# Tuning the mean nearest-neighbour distance of VSeS (single layer) through the biaxial strain in its plane

At which biaxial strain in its plane does the mean nearest-neighbour distance of VSeS (single layer) reach 2.424 Å, within 0.001 Å? Calculations with PBE in GPAW are used to find out. No setting other than -1, -0.5, 0, +0.5 and +1 % is available for a run.

The search begins at 0 %, which gives 2.415 Å. It is established that stretching a crystal usually moves its atoms apart. With the value so far too low, the search continues at +0.5 %. The result is 2.420 Å. A linear estimate from the last two results puts the target near +0.90 %. The closest setting available, +1 %, gives 2.424 Å. The search ends here, after three runs. The result is within the tolerance.